### Setting the lattice parameter c of LaYAl2O6 (Imm2) by means of the pressure

At what pressure does the lattice parameter c of LaYAl2O6 (Imm2) come to 5.3082 Å, within 0.0040 Å? Calculations with LAK in VASP provide the answer. Only a fixed set of settings could be run, namely 0, 3, 6, 9 and 12 GPa.

I began at 0 GPa, which gave 5.3521 Å. The last result was too high, and because pressure usually shortens the lattice parameters, the following run used 6 GPa. It returned 5.3086 Å. With this value inside the tolerance, I ended the search, having made two runs.